Adjusting the lattice parameter b of SeC2S2N2 (Pnma) by pressure

At which pressure does SeC2S2N2 (Pnma) have a lattice parameter b of 12.66 Å, within 0.02 Å? Calculations with r2SCAN+D3(BJ) in VASP provide the answer. It is worth keeping in mind that the runs are limited to a fixed set of settings, namely 0, 0.5, 1 and 1.5 GPa.

The search begins at 0 GPa, where the value is 12.87 Å. As pressure usually shortens the lattice parameters, and the present value is too high, the search moves towards 1 GPa. With this setting we obtain 12.62 Å. The target thus lies between the results at 0 GPa and 1 GPa, so the next run is at 0.5 GPa, between the two. It gives 12.73 Å. At this point the target of 12.66 Å is bracketed by the neighbouring settings 0.5 GPa and 1 GPa, yet both results still miss the tolerance. The closest result belongs to 1 GPa, namely 12.62 Å. If we join the two results by a straight line, it crosses the target at about 0.82 GPa.